At which pressure does the net spin moment per atom of FeNi (P4/mmm) reach 1.607 μB, to within 0.004 μB? We answer this with PBEsol calculations in ABINIT 10.8.3. The structures used here come from an earlier relaxation with PBE. We can run the calculations at 0, 5, 10 and 20 GPa, and at no other settings.

The search begins with a run at 0 GPa, which gives 1.653 μB. Since the first run already used a setting at the edge of the range and gave too high a value, only one direction is left. The run with 5 GPa gives 1.629 μB. A straight line through the two latest results hits the target at about 9.6 GPa. The closest setting is 10 GPa, with a result of 1.607 μB. This is within the tolerance, so the search ends here.